# Finding the pressure at which Ce3ZrO8 (C2/m) reaches the wanted density

My goal was a density of 6.981 g/cm³ for Ce3ZrO8 (C2/m), within 0.030 g/cm³, by adjusting the pressure. I did the calculations in SevenNet at the SevenNet-l3i5 level. The settings available to me are 0, 5, 10 and 20 GPa, and nothing in between.

I started at 10 GPa and got 7.128 g/cm³.

The value so far was too high. Since pressure raises the density, I knew which side to go to, and the next run at 0 GPa gave 6.795 g/cm³.

From a linear estimate based on the last two results, the target should lie near 5.6 GPa. I ran the closest available setting, 5 GPa, and got 6.968 g/cm³.

This is close enough to 6.981 g/cm³, and the search ended with that run.